Calculations with PBE in PySCF are used to find the pressure at which the band gap of W3MoS8 (P-6m2) comes to 0.623 eV, within 0.020 eV. All structures used here had first been relaxed with PBE+D3(BJ). Only the settings 0, 2, 4 and 8 GPa are available for runs.

The first run, at 0 GPa, gives 0.840 eV.

The first run used a setting at one end of the available range, and its result was too high. Only settings on one side of it remain, so the next run uses 2 GPa, which gives 0.714 eV.

A straight line through the last two runs reaches the target at about 3.4 GPa. The nearest available setting is 4 GPa, which gives 0.616 eV.

The target, 0.623 eV, is reached within the tolerance, so the search ends.